### Adjusting pressure to reach a chosen density in MgCdNF (P3m1)

Aim of this series: the pressure giving MgCdNF (P3m1) a density of 4.70 g/cm³ within 0.02 g/cm³, found from runs with PBEsol in VASP. Runs were possible only at 0, 1.5, 3 and 6 GPa.

A first calculation at 3 GPa gave 4.77 g/cm³.
Result too high. Because pressure raises the density, the search moved to 0 GPa, which returned 4.61 g/cm³.
Fitting a straight line to the last two runs gave about 1.7 GPa. The closest setting on hand, 1.5 GPa, was run next and gave 4.69 g/cm³.
The search ended here, since the result was inside the tolerance. Total: three runs.